Here the question is at what share of Si replaced by C the volume per atom of SiO2 (P4_12_12) comes to 14.3 Å³ within 0.3 Å³, and it is answered by r2SCAN calculations run in the unnamed plane-wave code. Only the settings 0, 25, 50, 75 and 100 % were accessible in the calculations.

A value of 7.5 Å³ is obtained in the first run, at 100 %. The first run was made at one end of the available range, and its result was too low. Only settings on one side of it therefore remain, and the next run uses 75 %, which gives 8.6 Å³. Since the previous step helped but fell short, 50 % is tried next and gives 10.1 Å³. A further step in the same direction, to 25 %, gives 11.5 Å³. The last step went in the right direction but not far enough, so the next run is at 0 %, which gives 14.3 Å³. That is close enough to 14.3 Å³, and the search concludes after five runs.